**Which of the crystals that contain cadmium has the formation energy we want**

Here is how I searched the 11 crystals that contain cadmium for one with a formation energy of −0.465 eV/atom, to within 0.070 eV/atom. Each formation energy was calculated separately with PBEsol in VASP. For each candidate, the volume per atom is known from earlier calculations. Here they are:

| candidate | volume per atom (Å³) |
|---|---|
| CaCdC2O6 (R-3) | 11.836 |
| ScIn3Cd2O8 (R-3m) | 13.711 |
| AlCd3Ni3As (Pmm2) | 15.308 |
| MgZn2CdO4 (P1) | 13.469 |
| AlCdNO (Pmc2_1) | 12.774 |
| Mg2Cd4Te5Se (Pmm2) | 32.878 |
| CdHg2SnTe4 (Pmmm) | 27.936 |
| MgCd4O5 (I-4m2) | 15.325 |
| MgZnCd2S2O2 (Amm2) | 18.835 |
| ZnCd2O3 (C2/m) | 11.961 |
| Cd3Hg3Te3Se2S (Cm) | 30.878 |

Earlier results for crystals that contain cadmium show that those with a larger volume per atom mostly have a higher formation energy, and I used this to guide the choice. For AlCdNO, the first one I calculated, the result was −1.349 eV/atom. Since the result was below the target, I moved to MgZnCd2S2O2, with a larger volume per atom of 18.835 Å³, and got −1.175 eV/atom. Being too low, the result pointed to a crystal with a larger volume per atom. That was CdHg2SnTe4, at 27.936 Å³, with a result of −0.173 eV/atom. After three runs, the search has come up empty. Going by the results so far and the rule we used to pick candidates, the crystal we want should have a volume per atom between 18.835 Å³ and 27.936 Å³, but none of the untried candidates falls in that range. The closest we got was CdHg2SnTe4's, at −0.173 eV/atom.